At which strain along [001] under uniaxial stress does the volume per atom of CdP4 (P2_1/c) reach 20.289 Å³, within 0.009 Å³? Runs with PBEsol in VASP answer this. Only the settings 0, +0.75, +1.5 and +2.25 % are available for calculation, and no values in between can be run.

At 0 %, the first calculation gives 20.096 Å³. It is known that stretching a crystal usually gives it more volume. Because the current value is too low, the next run used +0.75 % and obtained 20.159 Å³. A linear estimate puts the target at roughly +2.30 %, so the next run is at +2.25 %, the closest setting. It gives 20.285 Å³. This is within the tolerance. The search is complete after three runs.